I looked for one of 12 crystals of three elements with a band gap of 3.484 eV within 0.100 eV, calculating the candidates one by one with PBE in CP2K 2026.2. The structures had already been relaxed with r2SCAN before any of these calculations. The table below lists each candidate together with its mean atomic mass, known beforehand.

```
candidate            mean atomic mass (u)
Si3Ge3N8 (P31c)                      29.6
Sr2CdPt2 (Immm)                     135.6
SiGeO4 (Pmma)                        27.5
Hf4Al3C6 (P6_3/mmc)                  66.7
Nb3W3C5 (Cm)                         80.9
Al6As5P (Pm)                         47.3
Pb2OF2 (Cmmm)                        93.7
TaAlO4 (Cmc2_1)                      45.3
Ta3WC2 (P-3m1)                      125.1
GePb2O6 (C222)                       64.8
Lu2Ga8Cu (P4/mmm)                    88.3
YAlO3 (P6_3/mmc)                     32.8
```

Earlier results for crystals of three elements show that those with a higher mean atomic mass mostly have a smaller band gap, and I used that to guide the choice. The first candidate was GePb2O6, with a band gap of 0.936 eV. The value falls short, which calls for a lower mean atomic mass. SiGeO4, with 27.5 u, gave 4.068 eV. A linear estimate from the last two points suggests a mean atomic mass of roughly 34.5 u. The closest remaining candidate is YAlO3 at 32.8 u, which gave 3.735 eV. Too high, so I moved to a crystal with a higher mean atomic mass, namely TaAlO4 (45.3 u), which gave 3.425 eV. So this is the crystal in question, and the search ended after four runs.